The question is at which biaxial strain in the (001) plane the density of ZrHfNb3CN4 (Imm2) reaches 9.396 g/cm³, within 0.020 g/cm³. I approached it with PET-OMAD-S calculations in UPET. Calculations can only be run at the following settings: -3, -2, -1 and 0 %.

At -2 %, the calculation gives 9.428 g/cm³. At this point the result is too high. It is known that stretching a crystal usually lowers its density, so the search moves to 0 %. This gives 9.232 g/cm³. Between -2 % and 0 % the target is crossed, so I chose -1 % within that interval. The result was 9.337 g/cm³. The target of 9.396 g/cm³ falls between the results obtained at the neighbouring settings -2 % and -1 %. Neither is within the tolerance, so no setting is found. The closest result is the one for -2 %, namely 9.428 g/cm³. A linear estimate between the two points gives about -1.6 %.